We look for the pressure at which the density of CeNiSn (P6_3/mmc) equals 8.49 g/cm³, allowing a tolerance of 0.01 g/cm³. The answer comes from calculations with PBEsol in VASP 6.6.1. Keep in mind that runs exist only for 0, 0.5, 1 and 1.5 GPa, so the answer must be one of these settings.

A first calculation at 0.5 GPa yields 8.39 g/cm³. The value so far is too low. Since pressure raises the density, the next setting to try is 1 GPa, which gives 8.44 g/cm³.

A straight line through the last two runs reaches the target at about 1.50 GPa. The nearest available setting is 1.5 GPa, which gives 8.49 g/cm³. That result is close enough to the target of 8.49 g/cm³, and no further runs are needed.